The task is to find, among 10 crystals of space group Fmmm, one with a Fermi velocity of 5.19 ×10⁵ m/s ± 0.10 ×10⁵ m/s. The candidates are calculated one after another with PBE in FLEUR. Before these calculations, the structures had been relaxed with a different method, PBEsol.

For all candidates the mean atomic mass is known in advance:

| candidate | mean atomic mass (u) |
|---|---|
| Nb2F | 68.3 |
| TiMo2 | 79.9 |
| NbMo2 | 94.9 |
| TaW2 | 182.9 |
| Nb2W | 123.2 |
| AgRe2 | 160.1 |
| Ta2F | 127.0 |
| ReW2 | 184.6 |
| Ta2W | 181.9 |
| AgW2 | 158.5 |

For crystals of space group Fmmm, earlier results indicate that a higher mean atomic mass mostly goes with a higher Fermi velocity. The search uses this relation.

The search begins with NbMo2, and the result is 7.94 ×10⁵ m/s. A candidate with a lower mean atomic mass should bring the value down. The next one is Nb2F, whose mean atomic mass is 68.3 u, and it gives 5.24 ×10⁵ m/s. With a result this close to 5.19 ×10⁵ m/s, this crystal is the one looked for, and the search is complete.